This part of the data set asks which of 16 crystals that contain hafnium has an effective electron mass of 0.674 mₑ, within 0.040 mₑ. The effective electron mass is calculated for one candidate at a time with PBE+U in SIESTA.

For each candidate, the minimum direct gap is already known from previous calculations. These values are listed below.

\begin{tabular}{lrr}
\hline
candidate & structure & minimum direct gap (eV) \\
\hline
HfTiPb2O6 & P4mm & 2.70 \\
HfTiPb2O6 & R3m & 2.72 \\
HfSi2SnO8 & Immm & 1.91 \\
HfTiPb2O6 & Amm2 & 2.37 \\
Ba3HfTi2O9 & P4/mmm & 2.22 \\
HfNF & half-Heusler & 4.06 \\
BaSrHfTiO6 & Pmmm & 2.70 \\
Zr2HfPb3O9 & Amm2 & 2.78 \\
SrCaHf2O6 & Imm2 & 4.10 \\
HfTiO4 & Pmc2\_1 & 3.19 \\
HfGeO4 & Cmmm & 1.21 \\
HfTiPb2O6 & Fm-3m & 2.53 \\
ZrHf2TiSe8 & P-42m & 0.42 \\
BaSrHf2O6 & Cmmm & 3.76 \\
BaHf2PbO6 & Pmm2 & 3.48 \\
SrCaHf2O6 & P4/mmm & 4.00 \\
\hline
\end{tabular}

Earlier results for crystals that contain hafnium show that those with a larger minimum direct gap mostly have a larger effective electron mass. This guides the choice of candidates.

The first candidate is HfSi2SnO8, and its effective electron mass comes out as 0.305 mₑ.

That is below the target. The next candidate therefore has a larger minimum direct gap: Zr2HfPb3O9, at 2.78 eV, which gives 0.334 mₑ.

Too low, so the next choice is BaSrHf2O6, whose minimum direct gap is larger (3.76 eV). The result is 0.481 mₑ.

The last result is too low, so a crystal with a larger minimum direct gap is next: SrCaHf2O6 (Imm2), whose minimum direct gap is 4.10 eV. It gives 0.655 mₑ.

With this result the search is complete. It took four runs in total.